Locating a prescribed band gap within crystals of space group P4mm that contain oxygen

This search runs through 10 crystals of space group P4mm that contain oxygen one at a time, calculating the band gap with LDA in FLEUR MaX-R8.1, until one gives 1.515 eV within 0.020 eV. Before these calculations, all structures had been relaxed with r2SCAN. The following table gives the mean atomic mass of each candidate, known before the search.

| candidate | mean atomic mass (u) |
|---|---|
| HfPbO3 | 86.7 |
| CsNbO3 | 54.8 |
| RbNbO3 | 45.3 |
| PbTiO3 | 60.6 |
| NaNbO3 | 32.8 |
| ZrSnO3 | 51.6 |
| LiNbO3 | 29.6 |
| KNbO3 | 36.0 |
| PbZrO3 | 69.3 |
| BaHfSnPbO6 | 73.8 |

Earlier results for crystals of space group P4mm that contain oxygen show that those with a higher mean atomic mass mostly have a larger band gap. This guides the choice of candidates.

The first candidate is RbNbO3. Its band gap comes out as 1.600 eV. Since the value is above the target, the search moves to a lower mean atomic mass. KNbO3, at 36.0 u, yields 1.526 eV. The search ends with this crystal.